We looked for the share of Si replaced by Ge at which the transverse speed of sound of Si (diamond) comes to 3.992 km/s, allowing a tolerance of 0.100 km/s. Each run used LDA in CP2K. Calculations are available only at the following settings: 0, 25, 50, 75 and 100 %.

Starting from 25 %, the first result is 4.447 km/s. Too high so far, and one point is not enough to choose a direction. The second run, at 75 %, gives 3.502 km/s. A straight line through the last two runs reaches the target at about 49 %. The nearest available setting is 50 %, which gives 3.929 km/s. That meets the target within the tolerance, which ends the search after three runs.